**Finding a wanted band gap among crystals of two elements**

We search 11 crystals of two elements for one with a band gap of 3.49 eV to within 0.10 eV, running PW91 calculations in FLEUR one candidate at a time. Before these calculations, all structures had been relaxed with rev-vdW-DF2.

The table below gives the known mean atomic mass of each candidate.

| candidate | structure | mean atomic mass (u) |
|---|---|---|
| FeCl2 | CdI2 type | 42.2 |
| SnO | Cmc2_1 | 67.4 |
| BN | P6_3/mmc | 12.4 |
| BN | P-6m2 | 12.4 |
| SnSe | Pnma | 98.8 |
| GeS | Pnma | 52.3 |
| GaN | P6_3/mmc | 41.9 |
| PbO | P4/nmm | 111.6 |
| BSb | Fmm2 | 66.3 |
| BN | Fmm2 | 12.4 |
| MoTe2 | P6_3/mmc | 117.0 |

In earlier results for crystals of two elements, mean atomic mass and band gap mostly move in opposite directions: a higher mean atomic mass tends to mean a smaller band gap. Our first calculation is for BSb, and it gives a band gap of 0.00 eV. Too low. We move to BN (P6_3/mmc), whose mean atomic mass is lower at 12.4 u, and get 3.52 eV. This crystal is the one we were looking for, and the search stops here.